The question: at which pressure does the lattice parameter a of Si3Ge (Pmm2) reach 3.867 Å, within 0.003 Å? We answer it with Tersoff calculations in LAMMPS 22 Jul 2025. Only 0, 1, 2, 3 and 4 GPa can be used as settings.

First run: 4 GPa. Result: 3.830 Å. So far the value is too low. Physics helps here: pressure usually shortens the lattice parameters. The next run therefore uses 3 GPa and gives 3.842 Å. A straight line through the last two runs reaches the target at about 0.9 GPa. The nearest available setting is 1 GPa. It gives 3.868 Å. The result lies within the tolerance, so the search is over.

For reference, the full list of runs follows. They are in the order they were done.

\begin{tabular}{lr}
\hline
pressure (GPa) & a (Å) \\
\hline
4 & 3.830 \\
3 & 3.842 \\
1 & 3.868 \\
\hline
\end{tabular}